## A target Debye temperature among crystals of space group Imm2 that contain sulfur

This search asks which of 8 crystals of space group Imm2 that contain sulfur has a Debye temperature of 134.1 K, within 3.0 K. We calculate the Debye temperature with SevenNet-0 in SevenNet 0.13.0, one candidate at a time. The table below lists the mean atomic mass of each candidate, which is already known.

| candidate | mean atomic mass (u) |
|---|---|
| Nb2PbS | 106 |
| Cd2HgS3 | 87 |
| MgHg2Te2S | 119 |
| ZnHg2Te2S | 126 |
| Li4Ag4S3O | 48 |
| ZnCd2TeS2 | 80 |
| Nb2SiS | 61 |
| Li4Ag4SO3 | 45 |

For crystals of space group Imm2 that contain sulfur, earlier results link a higher mean atomic mass to a lower Debye temperature in most cases, and the choice of the next candidate follows this trend. We start with Cd2HgS3, whose Debye temperature comes out as 152.4 K. Too high, so we choose Nb2PbS, whose mean atomic mass is higher at 106 u. Its result is 210.7 K. Contrary to the rule of thumb, Nb2PbS moves the result away from the target, so the mean atomic mass does not tell the whole story. To bring the value down, the next candidate is ZnHg2Te2S, with a higher mean atomic mass of 126 u. It gives 127.5 K. A linear estimate from the last two results places the target near a mean atomic mass of 124 u. The closest remaining candidate is MgHg2Te2S, at 119 u, which yields 132.9 K. With this result inside the tolerance, the search is complete.